To find which of 10 crystals that contain bismuth reaches a minimum direct gap of 2.9 eV (within 0.1 eV), I ran r2SCAN in GPAW on one candidate after another. I collected the formation energy of the candidates from earlier calculations in this table:

```
candidate,structure,formation energy (eV/atom)
Cs3Bi,Fm-3m,-0.50
LiBiI4,Imma,-0.97
LaAl2Bi5O12,Cm,-2.03
NaBiTe2,R-3m,-0.64
ScAl2BiO6,P-3m1,-2.77
AlBiO3,Imma,-2.21
AlBiO3,P6_3/mmc,-2.04
Ge2Bi2S5,Cm,-0.30
CuBiO2,Pma2,-0.72
NaBiF4,R-3m,-2.67
```

In earlier results for crystals that contain bismuth, the ones with a higher formation energy mostly had a smaller minimum direct gap, which is what I used here. First I calculated LiBiI4 and got 2.2 eV. To bring the value up, AlBiO3 (P6_3/mmc) is chosen for its lower formation energy (−2.04 eV/atom). Result: 2.0 eV. That result for AlBiO3 (P6_3/mmc) goes against the trend, so the formation energy alone doesn't decide it. I continued from this point. To bring the value up, ScAl2BiO6 is chosen for its lower formation energy (−2.77 eV/atom). Result: 2.9 eV. So this crystal is the answer, after three runs.